Which biaxial strain in the (001) plane brings the density of Ba2ZrSnO6 (P4/mmm) to 7.006 g/cm³ within 0.020 g/cm³? Runs with LDA in SIESTA 5.4.2 answer this. The available settings are -2.4, -1.2, 0, +1.2 and +2.4 %. No other settings can be run.

The first run, at 0 %, gives 6.834 g/cm³. Because stretching a crystal usually lowers its density, a result that is too low calls for a move toward -1.2 %. That run gives 6.957 g/cm³. The change was in the right direction but too small. A run further on, at -2.4 %, gives 7.079 g/cm³. We found no setting within the tolerance. The target of 7.006 g/cm³ lies between the values for -2.4 % and -1.2 %. Of these, -1.2 % is closer, at 6.957 g/cm³. Interpolating between the two gives roughly -1.7 %.